At which biaxial strain in the (0001) plane does the mean nearest-neighbour distance of MgCdPI (P3m1) come to 2.5645 Å, within 0.0010 Å? We run PBE+D3(BJ) calculations in the unnamed code to find out. At present the workflow accepts just the settings -1, -0.5, 0, +0.5 and +1 %.

At -0.5 %, the first calculation yields 2.5548 Å. The current value is too low, and stretching a crystal usually moves its atoms apart. The next run therefore uses 0 % and returns 2.5596 Å. A linear estimate from the last two runs puts the target near +0.51 %. We run the nearest available setting, +0.5 %, and get 2.5643 Å. The result matches 2.5645 Å within the tolerance, and the search stops after three runs.